Aim: find the biaxial strain in its plane at which AlSe (single layer) has a minimum direct gap of 2.523 eV, within 0.010 eV. The runs use rev-vdW-DF2 in CP2K 2026.2. We can run at -2, -1, 0, +1 and +2 % and at no other settings.

A first calculation at 0 % comes out at 2.708 eV. The value is above the target. With only one point the direction is unknown, so we try -2 %, which gives 2.768 eV. Wrong direction. Going to the other side, at +1 %, gives 2.671 eV. The change was in the right direction but too small, so +2 %, further along, is tried next. It gives 2.522 eV. That is near enough to 2.523 eV. Search finished after four runs. Exactly 2.523 eV would fall at about +1.99 %, interpolating between the runs.